Calculations with PET-MAD-S 1.6 in UPET are used to find at which strain along the line at right angles to a shortest lattice vector under uniaxial stress the mean nearest-neighbour distance of FePTe3 (single layer) comes to 2.4808 Å, within 0.0006 Å. Calculations can be done at 0, +1, +2 and +4 % only.

First run: +4 %, giving 2.4838 Å.

The last result is too high, and stretching a crystal usually moves its atoms apart. The next setting is +2 %. It yields 2.4806 Å.

This is within the tolerance, so the search ends.